Calculations with PBEsol+D3(BJ), performed in VASP, were used to establish at which biaxial strain in the (001) plane the mean nearest-neighbour distance of Al4As3P (Pmm2) came to 2.389 Å within a tolerance of 0.001 Å. No settings other than -2.4, -1.6, -0.8 and 0 % could be used for the runs.

The first run, at 0 %, gave 2.396 Å.

The current value was too high, and because stretching a crystal usually moves its atoms apart, the search turned to the side this implied. At −1.6 % the result was 2.385 Å.

The last two results, joined by a straight line, pointed to roughly −1.02 %. Since −0.8 % was the nearest available setting, the run was made there, giving 2.391 Å.

Between the neighbouring settings −1.6 % and −0.8 % the value passed the target of 2.389 Å, yet both results remained outside the tolerance. Setting −0.8 % gave the closest value, 2.391 Å, and a straight line through the two results reached the target near −1.07 %.